### Finding the biaxial strain in the (001) plane that brings Ta3WC4 (C2/m) to a chosen in-plane stress

We look for the biaxial strain in the (001) plane that brings the in-plane stress of Ta3WC4 (C2/m) to 18.83 GPa, within 2.00 GPa, using PBE calculations in CP2K. Only the settings -3, -1.5, +1.5 and +3 % are available for calculation.

The first run, at +1.5 %, gives 10.05 GPa.

The value so far is too low. Since more stretching needs more tensile stress, the next run moves to +3 %, which gives 18.64 GPa. This one is within the tolerance, and the search finishes.